## Finding the strain along [100] under uniaxial stress that gives Fe3Ni4Pt (Pmmm) the wanted uniaxial stress

The goal is a uniaxial stress of -1.5 GPa for Fe3Ni4Pt (Pmmm), with a tolerance of 0.3 GPa, and the setting we vary is the strain along [100] under uniaxial stress. Each run is a PBEsol calculation in VASP 6.6.1. Runs exist for -1, -0.5, +0.5 and +1 %. Those are the only settings we can pick from.

So first we try +1 %. That gives 2.9 GPa. The value so far is too high. We know that more stretching needs more tensile stress, so the next setting should lie on the side that corrects this. That points to -0.5 %, which gives -1.6 GPa.

This result is within the tolerance, which ends the search. For exactly -1.5 GPa, interpolation between the runs gives a setting of about -0.467 %.